A scan over the pressure to reach a wanted volume per atom for ReAsF (P-6m2)

This search asks which pressure gives ReAsF (P-6m2) a volume per atom of 14.48 Å³, within 0.01 Å³. The calculations are done with PBE+D3(BJ) in GPAW 26.7.0. Runs can be done at 0, 0.5, 1 and 1.5 GPa, but not at any setting in between or beyond.

At 0 GPa, the first result is 14.66 Å³. The current result is too high. Given that pressure lowers the volume per atom, the setting 0.5 GPa is the sensible next step, and it yields 14.57 Å³. A linear estimate from the last two runs points to about 1.00 GPa. We use 1 GPa, the nearest setting we can run, and obtain 14.48 Å³. That meets the target of 14.48 Å³. The search is complete after three runs.